This section determines the share of Al replaced by Ga for which the mean nearest-neighbour distance of AlBPN (P3m1) is 1.797 Å within 0.001 Å. All runs use revPBE in GPAW. Runs are available at 0, 33.3, 66.7 and 100 % and at no intermediate or further settings.

A first run at 66.7 % results in 1.792 Å. Because the value is too low and one point does not give the direction, the next run is at 33.3 %. The result is 1.789 Å. The last step went in the wrong direction, so the next run is at 100 %, on the other side. It gives 1.797 Å. The result is within the tolerance, which ends the search. In total, three runs were needed.